We have 15 crystals that contain zinc, and we want the one whose maximum zone-centre phonon frequency without LO shift comes to 526.66 cm⁻¹, give or take 10.00 cm⁻¹. Each candidate gets its own PET-MAD-S 1.6 calculation in UPET. From earlier calculations, we already know the mean nearest-neighbour distance of each candidate:

```
candidate      structure  mean nearest-neighbour distance (Å)
ZnHg3Te4            Amm2                                2.746
Y3ZnN              Pm-3m                                2.581
Zn7Se3S4             R3m                                2.363
ZnAu           CsCl type                                2.726
ZnCdHgTe3           Imm2                                2.749
ZnPb4Se4S           I4mm                                2.708
Mg2Zn3SeS4           R3m                                2.368
Zn3BeCd4Te8           Pm                                2.647
Zn3Cd3Te4Se2        P3m1                                2.623
Mg2ZnCdS4          I-42m                                2.395
Li2ZnGeTe2Se2         P1                                2.491
MgZnF4              Cmmm                                1.993
CdZnS2            Pmc2_1                                2.387
MgZnI4          I4_1/amd                                3.211
K2ZnCdP2           P-6m2                                2.789
```

Among crystals that contain zinc, earlier results show that a larger mean nearest-neighbour distance mostly comes with a lower maximum zone-centre phonon frequency without LO shift. This guides which candidate we try next.

Starting with ZnAu, the maximum zone-centre phonon frequency without LO shift is 132.11 cm⁻¹. As the result falls short of the target, MgZnF4, with a smaller mean nearest-neighbour distance of 1.993 Å, is calculated next and gives 522.00 cm⁻¹. That settles it: this is the crystal we were looking for, found after two runs.